The question was at which biaxial strain in the (0001) plane the density of Hf2Nb2CrN5 (R3m) would be 10.71 g/cm³, with a tolerance of 0.03 g/cm³. It was answered by runs with PBEsol in VASP 6.6.1. Only the settings -4.5, -3, -1.5 and 0 % were open to calculation.

The run at 0 % came first and gave 10.61 g/cm³. -1.5 % was tried next and gave 10.77 g/cm³. It had been chosen because the value was too low and because stretching a crystal usually lowers its density. The search ended without a matching setting. Between -1.5 % and 0 %, which were adjacent, the results bracketed 10.71 g/cm³ without either lying within the tolerance. The nearest value, 10.77 g/cm³, belonged to -1.5 %. A straight line through both results crossed 10.71 g/cm³ near -0.9 %.